Among 15 crystals that contain magnesium, a crystal with a band gap of 2.313 eV, within 0.200 eV, is sought. Calculations with PBEsol in CP2K are carried out for one candidate after another. All calculations were performed on structures previously relaxed with r2SCAN. The following table gives the known mean atomic mass of each candidate.

```
candidate,structure,mean atomic mass (u)
MgCo6Ge6,P6/mmm,63
LaLuMgO4,Aem2,57
LaMgScO4,Aem2,39
K2MgC2O6,R-3m,20
CaMgHN,C2,20
Na2MgC2O6,R-3,17
MgZnSi2GeO8,Cm,27
MgNi2Sn,Heusler,65
Mg3Pd3P4,P-43m,52
MgCo6Sn6,P6/mmm,84
MgPb3S4,R-3m,97
YMg2,P6_3/mmc,46
Sr2MgTeO6,P4/mmm,42
MgZn2Te3,Cmc2_1,90
MgCu2,I4/mmm,50
```

Earlier results for crystals that contain magnesium show that those with a higher mean atomic mass mostly have a smaller band gap. This was used to guide the choice of candidates. The first candidate is Na2MgC2O6, and its band gap comes out as 4.413 eV. The last value lies above the target. Moving to a higher mean atomic mass, YMg2 (46 u) is calculated, and 0.000 eV is obtained. A straight line through the last two results puts the target at a mean atomic mass of about 31 u. Of the remaining candidates, MgZnSi2GeO8 comes closest with 27 u, and it gives 2.419 eV. The target 2.313 eV is thereby met, so this crystal was taken as the one looked for.